**A search among crystals that contain palladium for a chosen density of states near the Fermi level**

Which of 10 crystals that contain palladium has a density of states near the Fermi level of 0.20 states/eV per atom, within 0.01 states/eV per atom? The density of states near the Fermi level is calculated for one candidate at a time, with PBE+D3(BJ) in GPAW 26.7.0.

From earlier calculations, we already have the mean nearest-neighbour distance for each candidate:

| candidate | structure | mean nearest-neighbour distance (Å) |
|---|---|---|
| TiPdMoS6 | Cm | 2.38 |
| Ta2PdSe4S2 | C2/m | 2.47 |
| Ta2PdS6 | C2/m | 2.40 |
| HfPd2Te4Se2 | P3m1 | 2.69 |
| Pd2Te2SeS | P3m1 | 2.58 |
| NiPdTe4 | P2/m | 2.60 |
| PdPtTe2Se2 | Pm | 2.60 |
| Nb2PdSe3S3 | Cm | 2.46 |
| PdAsSe | Immm | 2.65 |
| Pd3TeSe5 | P3m1 | 2.56 |

A rule from earlier results applies to crystals that contain palladium. Those with a larger mean nearest-neighbour distance mostly have a higher density of states near the Fermi level. So the mean nearest-neighbour distance guides the choice.

The first candidate is Pd2Te2SeS. Its density of states near the Fermi level comes out at 0.42 states/eV per atom. Above target, so the search turns to a smaller mean nearest-neighbour distance. Nb2PdSe3S3 has 2.46 Å and gives 0.18 states/eV per atom. By a straight line through the last two points, the target needs a mean nearest-neighbour distance near 2.47 Å. Ta2PdSe4S2 is closest, at 2.47 Å, and gives 0.19 states/eV per atom. This is within the tolerance. It is the crystal we were looking for.